## Which biaxial strain in the (111) plane yields the wanted density in ZnO (zinc blende)

Which biaxial strain in the (111) plane gives ZnO (zinc blende) a density of 5.55 g/cm³? A deviation of up to 0.01 g/cm³ is accepted. The density is calculated with PET-OMat-S in UPET. Calculations can be done for -1.5, 0, +1.5 and +3 % and for no other setting.

The first run, at 0 %, gives 5.45 g/cm³.

So far the result is too low. We know that stretching a crystal usually lowers its density. That points to −1.5 %, which gives 5.55 g/cm³.

This is within the tolerance. The search ends.